The goal is a minimum direct gap of 2.582 eV, to within 0.080 eV, among 10 crystals of space group Pmn2_1. Candidates are calculated one after another with RPBE in GPAW. Before the property calculations, each structure was relaxed with PBE. The table gives the known mean atomic mass of every candidate.

```json
[
  {"candidate": "SiGeO4", "mean atomic mass (u)": 27},
  {"candidate": "TiGeO4", "mean atomic mass (u)": 31},
  {"candidate": "GeSnO4", "mean atomic mass (u)": 43},
  {"candidate": "ZrGeO4", "mean atomic mass (u)": 38},
  {"candidate": "Al3AsP2", "mean atomic mass (u)": 36},
  {"candidate": "TaNbSe5", "mean atomic mass (u)": 96},
  {"candidate": "TaNbS5", "mean atomic mass (u)": 62},
  {"candidate": "TaNbO5", "mean atomic mass (u)": 51},
  {"candidate": "HfTiNi2Sn2", "mean atomic mass (u)": 97},
  {"candidate": "HfWO5", "mean atomic mass (u)": 63}
]
```

Guide for the choice: in earlier results for crystals of space group Pmn2_1, the minimum direct gap was mostly smaller where the mean atomic mass was higher. The first candidate is HfTiNi2Sn2, with a minimum direct gap of 0.420 eV. The result is below the target. We move to a lower mean atomic mass and take TiGeO4 (31 u), which gives 1.617 eV. Since that is too low, SiGeO4, with a lower mean atomic mass of 27 u, is next. Result: 2.615 eV. That is the crystal sought. Search complete after three runs.